**Finding the pressure at which Mg4HfSiO8 (C2/m) reaches a target density**

To locate the pressure at which Mg4HfSiO8 (C2/m) attains a density of 4.80 g/cm³ within 0.02 g/cm³, we performed PBE calculations in VASP 6.6.1 at several settings. Within the present set of calculations, the setting can take only the values 0, 4, 8, 12 and 16 GPa, and values in between are not accessible.

We begin at 0 GPa, where the calculation yields 4.67 g/cm³. As the current result is too low and pressure raises the density, the search continues on the side this indicates, with 4 GPa. That run gives 4.80 g/cm³. This lies within the tolerance around the target of 4.80 g/cm³, so the search ends here after two runs.